This entry records a search over biaxial strain in the (010) plane for Y2Sc2Ga2InN7 (Imm2). The target is a minimum direct gap of 1.527 eV, within 0.010 eV, and each run is an r2SCAN calculation in the unnamed code. The available runs cover -1, 0, +1 and +2 % and nothing in between.

I start at 0 % and get 1.603 eV. The value is too high. With a single run I cannot tell the direction, so I make a second run at +1 %, which gives 1.530 eV. That is within the tolerance, so I ended the search here after two runs.